We looked among 13 films with (110) faces that contain iridium for one whose surface energy came to 2.1 J/m², within 0.1 J/m², calculating one candidate after another with MACE-MPA-0 in MACE 0.3.16.

For each candidate, the mean nearest-neighbour distance was known from previous calculations. These values are collected in the following table.

| candidate | crystal structure | film | mean nearest-neighbour distance (Å) |
|---|---|---|---|
| Al2CoIr(110) | Heusler | 16.5 Å | 2.52 |
| IrO2(110) | rutile | 6.3 Å | 1.98 |
| AlIr(110) | CsCl type | 4.2 Å | 2.59 |
| NiIrSi2(110) | Pmm2 | 8.9 Å | 2.35 |
| IrRu(110) | P4/mmm | 9.5 Å | 2.63 |
| Sc2PtIr(110) | P4/mmm | 9.1 Å | 2.75 |
| PdIr(110) | P4/mmm | 5.8 Å | 2.68 |
| IrSnO4(110) | I4_1md | 4.6 Å | 1.97 |
| Co3IrRu(110) | I4mm | 7.4 Å | 2.43 |
| VIr(110) | P4/mmm | 11.5 Å | 2.65 |
| TiIrSi2(110) | Pmc2_1 | 8.9 Å | 2.42 |
| Ni2AuIr(110) | Pmmm | 6.5 Å | 2.56 |
| CuIr(110) | P4/mmm | 15.0 Å | 2.61 |

For films with (110) faces that contain iridium, earlier results suggested that a larger mean nearest-neighbour distance usually meant a higher surface energy, so the search followed that lead.

The first candidate was Ni2AuIr(110), with a surface energy of 1.5 J/m². With the result too low, the next pick was PdIr(110), whose mean nearest-neighbour distance was larger at 2.68 Å. It gave 2.1 J/m². That was close enough to 2.1 J/m², so this crystal was the one the search had been looking for. It took two runs.